The target is a density of 4.2 g/cm³, within 0.3 g/cm³. The candidates are 13 crystals of space group Pm that contain carbon. They are calculated one after the other with PET-MAD-S 1.6 in UPET 0.3.1.

Already known for all candidates is the mean atomic mass, listed here:

| candidate | mean atomic mass (u) |
|---|---|
| Si2Sn3C3 | 56 |
| Si8GeC7 | 24 |
| CrMo3CN3 | 49 |
| Si5Ge5SnC | 53 |
| Si5Ge4SnC2 | 48 |
| TaSi5Ge4C2 | 53 |
| Ta2MoCN2 | 83 |
| Si7C9 | 19 |
| Si2C | 23 |
| Si2Ge3C3 | 39 |
| Ti4Nb2C3N3 | 38 |
| TiVW2C2 | 82 |
| Si2Pb3C3 | 89 |

Among crystals of space group Pm that contain carbon, those with a higher mean atomic mass mostly have a higher density. We use this trend to choose the next candidate.

First comes CrMo3CN3. The calculated density is 8.5 g/cm³. Too high. Next comes Si7C9, whose mean atomic mass is lower at 19 u. Its result is 3.1 g/cm³. The last two results, joined by a straight line, suggest a mean atomic mass of about 25 u. Next is Si8GeC7, whose mean atomic mass of 24 u comes nearest. It gives 3.3 g/cm³. A straight line through the last two results puts the target at a mean atomic mass of about 47 u. Of the remaining candidates, Si5Ge4SnC2 comes nearest, at 48 u. It gives 4.4 g/cm³. The result matches the target within the tolerance. The search ends with this crystal after four runs.